Using VASP at the PBEsol level, I search for the biaxial strain in the (0001) plane that brings the in-plane stress of Cd4TeSeS2 (R3m) to -1.861 GPa, with a tolerance of 0.200 GPa. Calculations were feasible at -2, -1, +1 and +2 % and at no other setting.

The initial run at -1 % gives a value of -0.849 GPa. At this point my result was too high. It is known that more stretching needs more tensile stress, so the next setting I chose was -2 %, and it yielded -1.743 GPa. This matches the target of -1.861 GPa within the tolerance, so I stopped the search after two runs.